Here is how I found the biaxial strain in its plane at which NbTe2 (single layer) has a mean nearest-neighbour distance of 2.8495 Å, to within 0.0010 Å. All runs were done with PBE in SIESTA. Bear in mind that the calculations can be set up at -1.2, 0, +1.2 and +2.4 % and at no other settings.

I started at -1.2 % and got 2.8336 Å. The value so far was too low, and since stretching a crystal usually moves its atoms apart, the next setting had to lie on the side that corrects this. I chose +1.2 %, which gave 2.8499 Å. Since this lies within the tolerance, the search was complete after two runs.